At which strain along [001] under uniaxial stress does Ta3Nb2C5 (Cm) have a mean nearest-neighbour distance of 2.2506 Å? We accept a deviation of 0.0006 Å. The calculations use PBEsol in VASP 6.6.1. Only the settings 0, +0.5, +1 and +1.5 % can be used for the runs.

Run 1 is at 0 %. We get 2.2521 Å. The result of the first run, at an end setting, is too high. This leaves settings on one side only. So +0.5 % is the next choice. It gives 2.2507 Å. This lies within the tolerance. The search took two runs.